In this example we search 13 crystals that contain aluminium for one with an effective hole mass of 1.59 mₑ, within 0.06 mₑ. Each candidate's effective hole mass is calculated in turn with LDA in GPAW. From earlier calculations we already know the minimum direct gap of each candidate:

| candidate | structure | minimum direct gap (eV) |
|---|---|---|
| SrAl2C2 | P-3m1 | 1.3 |
| AlIn2AsP2 | I-4m2 | 0.9 |
| YAlO3 | P3m1 | 3.3 |
| ScAl2BiO6 | I-42m | 2.7 |
| LiAl2AgS4 | I-4 | 2.9 |
| Al2InAs2P | Imm2 | 1.5 |
| Al3Ga5Se8 | P3m1 | 1.1 |
| Al3InO6 | R3 | 4.0 |
| AlGa2InAs4 | P-4m2 | 0.4 |
| AlBAsN | P3m1 | 0.5 |
| Al3InSb4 | P-4m2 | 1.1 |
| AlSbO3 | P4mm | 2.0 |
| Al3CuAs2Te2 | P-4m2 | 0.8 |

Among crystals that contain aluminium, a larger minimum direct gap has mostly gone with a larger effective hole mass in earlier results, and this helps us decide what to try next.

The first candidate is AlBAsN. Its effective hole mass comes out as 0.32 mₑ.

The result is below the target, so the next candidate should have a larger minimum direct gap. We choose LiAl2AgS4, with 2.9 eV, and get 1.58 mₑ.

The result is near enough to 1.59 mₑ, and this crystal is the one we wanted.